The search concerns 8 crystals of space group P3m1 that contain arsenic, of which one with a minimum direct gap of 0.40 eV (within 0.05 eV) is wanted. Each minimum direct gap is calculated separately with HSE06 in the unnamed plane-wave code. The crystal structures had been relaxed beforehand with r2SCAN. For every candidate, the mean atomic mass is already available, as listed below.

\begin{tabular}{lr}
\hline
candidate & mean atomic mass (u) \\
\hline
In2AsP & 83.88 \\
Ga2AsP & 61.34 \\
AlGa2InAs4 & 72.62 \\
Ga6SbAs3P2 & 68.90 \\
GaAlAs2 & 61.64 \\
Al6SbAs3P2 & 47.53 \\
AlGaSbAs & 73.35 \\
Ga3InAs2P2 & 66.97 \\
\hline
\end{tabular}

Earlier results for crystals of space group P3m1 that contain arsenic show that a higher mean atomic mass mostly goes with a smaller minimum direct gap. This is used to guide the choice.

Ga3InAs2P2 is calculated first and yields 0.93 eV.

The value lies above the target. The next candidate, AlGaSbAs, has a higher mean atomic mass (73.35 u) and yields 0.37 eV.

The target value of 0.40 eV is reached with this crystal, after two runs in total.